At which biaxial strain in the (001) plane does the volume per atom of SmAsSe (P4/nmm) reach 21.60 Å³, within 0.04 Å³? Calculations with PBEsol in VASP 6.6.1 are used to answer this question. Calculations are available only at the following settings: -3.6, -2.4, -1.2 and 0 %.

Starting at 0 % gives a value of 22.42 Å³. It is well established that stretching a crystal usually gives it more volume. As the current result was too high, the setting -1.2 % was the sensible next choice, and it returned 22.13 Å³. Drawing a straight line through the last two points places the target near -3.4 %. The run is made at -3.6 %, the nearest possible setting, and returns 21.58 Å³. This meets the target within the tolerance, and three runs were needed in all.